## Screening of crystals with the zinc-blende structure for transverse speed of sound

Among 14 crystals with the zinc-blende structure, a crystal is sought whose transverse speed of sound equals 10.506 km/s, within 0.200 km/s. Each candidate is calculated in turn with rev-vdW-DF2 in CP2K.

Each candidate's mean atomic mass, known beforehand, is given in the following table.

```
candidate,mean atomic mass (u)
InAs,94.9
BN,12.4
AlAs,51.0
SiGe,50.4
CuCl,49.5
CdTe,120.0
GeSn,95.7
BAs,42.9
GaAs,72.3
BP,20.9
GaN,41.9
InSb,118.3
AgCl,71.7
BSb,66.3
```

For crystals with the zinc-blende structure, earlier results indicate that the transverse speed of sound is mostly lower where the mean atomic mass is higher. This trend guides the choice. The search starts with BSb, whose transverse speed of sound is found to be 3.762 km/s. Because the last result is too low, BN is chosen next for its lower mean atomic mass, 12.4 u. It yields 10.467 km/s. With this value inside the tolerance, the search is complete after two runs.